This work finds, by PBEsol calculations with VASP, the biaxial strain in the (001) plane for which the volume per atom of W2MoSi6 (C222) equals 12.945 Å³ to within 0.040 Å³. We considered exclusively the values -2, -1, 0, +1 and +2 %.

Initially, at 0 %, the value is 13.297 Å³. Because stretching a crystal usually gives it more volume, a result that is too high points to -1 % as the next setting. This run gives 13.118 Å³. A straight line through the last two runs reaches the target near -2.0 %. The nearest available setting, -2 %, gives 12.942 Å³. Since this matches the target of 12.945 Å³ within the tolerance, no further runs are needed.